## Search over biaxial strain in the (001) plane for a target minimum optical phonon frequency of SrCl2 (fluorite)

Task: find the biaxial strain in the (001) plane at which SrCl2 (fluorite) has a minimum optical phonon frequency of 131.53 cm⁻¹ ± 1.00 cm⁻¹, using PBE in the unnamed code. No setting other than -2, -1, 0, +1 and +2 % can be run.

We start at 0 % and obtain 125.73 cm⁻¹. The result is below the target, and the direction to move is not yet known. A run at +2 % gives 114.36 cm⁻¹. A straight line through the last two results points to roughly −1.0 %. We take −1 %, the nearest setting available, and get 131.02 cm⁻¹. That meets the target 131.53 cm⁻¹ within the tolerance. Search complete after three runs.